Among 10 crystals of space group Fm-3m, one with a density of 10.4 g/cm³ ± 0.2 g/cm³ is sought. Each candidate is calculated in turn, using vdW-DF-C09 in SIESTA 5.4.2. For each candidate the mean atomic mass is known in advance:

| candidate | mean atomic mass (u) |
|---|---|
| KNaZn2F6 | 31 |
| Li3As | 24 |
| Mg2HfTiO6 | 37 |
| Li3Sb | 36 |
| Ca2TiSnO6 | 34 |
| Ba2TaAlO6 | 58 |
| Li3Bi | 57 |
| K2AgWBr6 | 85 |
| InAg7 | 109 |
| Cs2MnTlH6 | 53 |

Guide for the choice: in earlier results on crystals of space group Fm-3m, those with a higher mean atomic mass mostly had a higher density.

Ba2TaAlO6 is calculated first: 7.6 g/cm³.

The value is too low. K2AgWBr6, with a higher mean atomic mass of 85 u, comes next and gives 4.8 g/cm³.

K2AgWBr6 moves the value away from the target. The rule of thumb fails here, and mean atomic mass is not the only factor. The search continues. As the last result is too low, we move to InAg7, whose mean atomic mass is higher at 109 u, and obtain 10.5 g/cm³.

With a target of 10.4 g/cm³, this crystal meets the criterion, and no further crystals are needed.